Selecting among crystals that contain aluminium by band gap

Among 12 crystals that contain aluminium, the one with a band gap of 1.17 eV, within 0.07 eV, was sought by calculating one candidate after another with G0W0@PBE in VASP 6.6.1. The geometries were taken from an earlier relaxation with r2SCAN.

Each candidate's mean atomic mass, available before the search, appears in the table below.

```
candidate,structure,mean atomic mass (u)
AlBN2,R3m,16
Al5InN6,P3m1,28
GaAl3As4,P-43m,56
ZnAl2SnN4,Pm,37
YAlBN3,P3m1,28
Al2Ga2SbP3,Pm,51
AlInCu2O4,P-3m1,42
AlIn3SbAsP2,Cm,79
AlGaCu2O4,P-3m1,36
GaAlSb2,R3m,85
Al3SbAsP,Imm2,51
ScAl2InN4,P4mm,34
```

Earlier results for crystals that contain aluminium show that those with a higher mean atomic mass mostly have a smaller band gap, and this guided the choice of candidates.

The first calculation, for ScAl2InN4, gives a band gap of 1.91 eV. The value is too high, which points to a crystal with a higher mean atomic mass, and Al2Ga2SbP3, whose mean atomic mass is 51 u, yields 1.15 eV. This is the crystal the search was looking for, so no further candidates were examined.